Mean nearest-neighbour distance of Na6BiP (R-3m) as a function of biaxial strain in the (0001) plane

The goal is the biaxial strain in the (0001) plane at which Na6BiP (R-3m) has a mean nearest-neighbour distance of 3.061 Å, to within 0.002 Å. Runs use PBEsol in GPAW 26.7.0. The calculations can be run at 0, +1.2, +2.4 and +3.6 % and at no other settings.

A first run at +1.2 % yields 3.037 Å. The value so far is too low. Since stretching a crystal usually moves its atoms apart, the next setting is +2.4 %, which gives 3.052 Å.

A straight line through the two latest runs hits the target near +3.1 %, so the next run is at +3.6 %. It gives 3.062 Å. That is close enough to the target of 3.061 Å, and no further runs are needed.